Question: which of 9 crystals of space group I4/m has a minimum direct gap of 4.279 eV, within 0.040 eV? Minimum direct gap was calculated one candidate at a time with HSE06 in VASP 6.6.1.

Earlier calculations give the following formation energies for the candidates:

```
candidate  formation energy (eV/atom)
CdSn4Se5                       -0.430
Ca5TeSe4                       -2.120
Sr5TeSe4                       -2.185
Ba4PbO5                        -2.273
ScTaPb2O6                      -2.450
Ba4SrO5                        -2.635
Mg5TeSe4                       -1.295
Sr2HfTiO6                      -3.427
Ba5TeSe4                       -2.238
```

The choice is guided by earlier results for crystals of space group I4/m, where a higher formation energy mostly came with a smaller minimum direct gap.

The calculated minimum direct gap of Ca5TeSe4, the first candidate, is 3.346 eV.

Too low. Moving to a lower formation energy, I ran Ba4SrO5 (formation energy -2.635 eV/atom) and got 3.497 eV.

That is below target. Next is Sr2HfTiO6, with a lower formation energy of -3.427 eV/atom. Result: 4.287 eV.

That is close enough to 4.279 eV to be within the tolerance, so this crystal is the one sought.